At which biaxial strain in its plane does the electron affinity of CdH2O2 (single layer) reach 2.097 eV, within 0.008 eV? Calculations with PBEsol in VASP 6.6.1 answer this. The accessible settings are limited to -2, -1, 0, +1 and +2 %.

The first run, at -2 %, gives 2.017 eV.

The first run sat at one end of the settings and fell short of the target. Only one side is left to search, so -1 % comes next, with 2.053 eV.

The last two runs, joined by a straight line, reach the target at about +0.2 %. The run at 0 %, the nearest setting, yields 2.093 eV.

This meets the target within the tolerance, and no further runs are needed.